# Matching a required volume per atom across crystals that contain arsenic

The aim was to find, among 8 crystals that contain arsenic, a crystal whose volume per atom equals 17.00 Å³ to within 0.40 Å³. Each candidate was calculated in turn using BLYP+D3(BJ) in VASP 6.6.1.

The candidates and their known mean atomic masses are listed in the table below.

| candidate | structure | mean atomic mass (u) |
|---|---|---|
| ZrRuAs | P-62m | 89.1 |
| GaAs | zinc blende | 72.3 |
| InAs | zinc blende | 94.9 |
| InAs | rock salt | 94.9 |
| BAs | zinc blende | 42.9 |
| MnAs | NiAs type | 64.9 |
| NbAs | I4_1md | 83.9 |
| SbAs | R3m | 98.3 |

The selection relied on a trend seen in earlier results for crystals that contain arsenic, in which a higher mean atomic mass usually accompanies a larger volume per atom. The first candidate, MnAs, gave a volume per atom of 15.34 Å³. Since the value was too low, NbAs was calculated next, its mean atomic mass of 83.9 u being higher. The result was 17.16 Å³. The target is met by NbAs, with a value of 17.16 Å³, after two runs.